Which of these 11 crystals of space group Fmmm has a degree of spin polarisation near the Fermi level of 58.1 %, within 2.0 %? We'll check them one by one, using PBE in SIESTA. One thing to know: the crystal structures came from an earlier relaxation with PBEsol.

What we know going in is the mean atomic mass of every candidate:

<table>
<tr><th>candidate</th><th>mean atomic mass (u)</th></tr>
<tr><td>Fe2Co3Pd3</td><td>75.97</td></tr>
<tr><td>Fe2Co3Pt3</td><td>109.22</td></tr>
<tr><td>FeCoB</td><td>41.86</td></tr>
<tr><td>VMnB</td><td>38.90</td></tr>
<tr><td>FeNiB</td><td>41.78</td></tr>
<tr><td>MnFe2</td><td>55.54</td></tr>
<tr><td>NbMnB</td><td>52.88</td></tr>
<tr><td>Fe2Co3Ni3</td><td>58.07</td></tr>
<tr><td>FeNi</td><td>57.27</td></tr>
<tr><td>MnFe2Co2</td><td>56.90</td></tr>
<tr><td>MnGa2Hg2</td><td>119.11</td></tr>
</table>

Earlier results on crystals of space group Fmmm tell us something. Mean atomic masses and degrees of spin polarisation near the Fermi level mostly rise together there. A higher mean atomic mass points to a higher degree of spin polarisation near the Fermi level. That guides the search.

Let's begin with MnFe2. We get 47.9 %. That's below the target. We go for a higher mean atomic mass: Fe2Co3Ni3, with 58.07 u. Result: 63.5 %. Above target. Next is MnFe2Co2, whose mean atomic mass is lower, at 56.90 u. We get 9.4 %. Below target. Next is FeNi, whose mean atomic mass is higher, at 57.27 u. We get 59.4 %. That is close enough to 58.1 %. We are done after four runs.